This section describes a search among 11 crystals of two elements for an elastic constant C12 of 160 GPa (tolerance 5 GPa). Candidates were calculated sequentially with SCAN in VASP.

For reference, the values of volume per atom obtained in earlier calculations are summarised below for all candidates.

| candidate | structure | volume per atom (Å³) |
|---|---|---|
| HgSe | zinc blende | 29.116 |
| MgAg | CsCl type | 17.517 |
| TiMo | CsCl type | 15.618 |
| AlSb | wurtzite | 29.389 |
| CoSi2 | fluorite | 12.405 |
| SiGe | zinc blende | 21.331 |
| KI | rock salt | 43.955 |
| HfN | rock salt | 11.351 |
| HfO2 | P4_2/mnm | 12.257 |
| InS | rock salt | 22.230 |
| TaN | rock salt | 10.525 |

For crystals of two elements, earlier calculations indicate that the elastic constant C12 is mostly lower where the volume per atom is larger. This relation informed the order in which candidates were examined.

The first calculation, for HfO2, yields an elastic constant C12 of 211 GPa. The value lies above the target. The next candidate, SiGe, has a larger volume per atom of 21.331 Å³ and yields 54 GPa. A straight line through the last two results puts the target at a volume per atom of about 15.205 Å³. Of the remaining candidates, TiMo comes closest (15.618 Å³), and it gives 162 GPa. The search thus ends with this crystal, whose value agrees with the target of 160 GPa within the tolerance.